# Solving for pressure: the elastic constant C13 of GaN (wurtzite)

For GaN (wurtzite), we search for the pressure at which the elastic constant C13 equals 107.2 GPa within 2.0 GPa. All runs use PBEsol in Quantum ESPRESSO 7.5. The set of possible settings consists of 0, 3, 6, 9 and 12 GPa and nothing in between.

The search begins at 0 GPa, which gives 94.1 GPa. Since the first run sits at the end of the range and falls short, the next step goes the only way left. We try 3 GPa and obtain 106.0 GPa. This matches the target 107.2 GPa within the tolerance, so no further run is needed. The search uses two runs.